### Tuning the minimum direct gap of LuYO3 (P3m1) by biaxial strain in the (0001) plane

Goal: a minimum direct gap of 4.132 eV (within 0.010 eV) for LuYO3 (P3m1), reached by changing the biaxial strain in the (0001) plane. Calculations were done with PBE in GPAW. Only the settings -3, -1.5, 0, +1.5 and +3 % were available for the runs.

Starting at +1.5 %, we obtained 4.054 eV. The value was below the target. Since the direction was not yet known, we tried +3 % next and got 4.020 eV.

Drawing a straight line through the last two results put the target near -1.9 %. The closest setting we could use was -1.5 %. It gave 4.166 eV. A straight line through the last two runs reached the target at about -0.5 %. The nearest available setting was 0 %, which gave 4.104 eV. Results for -1.5 % and 0 %, two neighbouring settings, enclosed the target of 4.132 eV. Both lay outside the tolerance, so the search stopped without a match. Of the two, 0 % was closer with 4.104 eV, and a linear estimate put the target at about -0.7 %.

Below, the runs described so far are listed in the order they were carried out.

```
strain (%),minimum direct gap (eV)
1.5,4.054
3,4.020
-1.5,4.166
0,4.104
```